### Searching crystals that contain aluminium for a target volume per atom

Among 10 crystals that contain aluminium, we look for a volume per atom of 15.6 Å³, within 0.4 Å³. One candidate at a time, r2SCAN calculations in VASP 6.6.1 give the volume per atom. Below, each candidate comes with its known mean atomic mass.

| candidate | structure | mean atomic mass (u) |
|---|---|---|
| MgAlHC | P4/mmm | 16 |
| ScZrAl | P3m1 | 54 |
| AlGaInSb3 | P6_3mc | 96 |
| Ti5Al10Mo | P4mm | 38 |
| Al2GaInN4 | Amm2 | 37 |
| CrAl2FeCo4 | R-3m | 50 |
| Nb3Al | Pm-3n | 76 |
| Al2CoRh | P4/mmm | 54 |
| Zr2Al | P6_3/mmc | 70 |
| AlGa2InPN3 | Cm | 44 |

For crystals that contain aluminium, earlier results link a higher mean atomic mass to a larger volume per atom in most cases, and we pick candidates accordingly.

1. For AlGaInSb3, the first candidate, we get 31.2 Å³.
2. The result is too high. Next comes Ti5Al10Mo, whose mean atomic mass is lower at 38 u, and it yields 15.6 Å³.

This crystal matches the target of 15.6 Å³, and the search ends.